**Finding a crystal with a given electron affinity among single layers**

We have 8 single layers. We want one with an electron affinity of 4.620 eV, give or take 0.040 eV. Each candidate is calculated separately with PW91 in Quantum ESPRESSO. All structures had been relaxed in advance. That relaxation used PBEsol, a different method. For each candidate, the band gap has been calculated before. These values are collected below.

| candidate | band gap (eV) |
|---|---|
| SiGe5P6 | 1.77 |
| ZrNCl | 1.95 |
| HfSeS | 0.76 |
| ZrIN | 0.71 |
| GaTe | 1.51 |
| GaSe | 2.10 |
| GaS | 2.57 |
| Bi3SbTe6 | 0.89 |

For single layers, a larger band gap mostly goes with a smaller electron affinity. Earlier results show this. It helps us pick the next candidate. Let us begin with HfSeS. Its electron affinity is 5.003 eV. The target is lower than this. We move to a crystal with a larger band gap. That is GaTe, at 1.51 eV. The result is 3.833 eV. A straight line through the last two results puts the target at a band gap of about 1.01 eV. Of the remaining candidates, Bi3SbTe6 comes nearest (0.89 eV), and it gives 4.329 eV. This search ends without finding the wanted crystal. The results so far narrow the band gap down to a range. The search rule narrows it in the same way. That range runs from 0.76 eV to 0.89 eV. No untried candidate has a band gap inside it. The closest we came was Bi3SbTe6, at 4.329 eV.